For AgInTe2 (P3m1), the biaxial strain in the (0001) plane is varied until the in-plane stress is within 0.1 GPa of 0.9 GPa. The runs use MACE-MPA-0 in MACE. Results can be obtained for -1.6, -0.8, +0.8 and +1.6 %, and for no setting in between or beyond.

The search begins at −0.8 %, which gives −0.5 GPa.

The value so far is too low. Since more stretching needs more tensile stress, the next setting is +0.8 %, which gives 0.5 GPa.

Fitting a straight line to the last two results puts the target near +1.44 %. The run is made at +1.6 %, the nearest available setting, giving 0.9 GPa.

This is within the tolerance, and the search ends here.